Strain along [100] under uniaxial stress required for a target minimum optical phonon frequency of AgMo (Cmmm)

Calculations with PBEsol in the unnamed plane-wave code determine the strain along [100] under uniaxial stress at which the minimum optical phonon frequency of AgMo (Cmmm) comes to 69.64 cm⁻¹, within 1.00 cm⁻¹. The accessible settings are limited to -2.4, -1.2, 0, +1.2 and +2.4 %.

The search begins at +1.2 %, giving 90.78 cm⁻¹. The result exceeds the target, and one run cannot show the way, so a run at 0 % follows. It yields 84.22 cm⁻¹. A linear estimate from the last two runs puts the target near -2.7 %. The closest setting available is -2.4 %, which gives 69.23 cm⁻¹. The target 69.64 cm⁻¹ is met within the tolerance, which ends the search after three runs.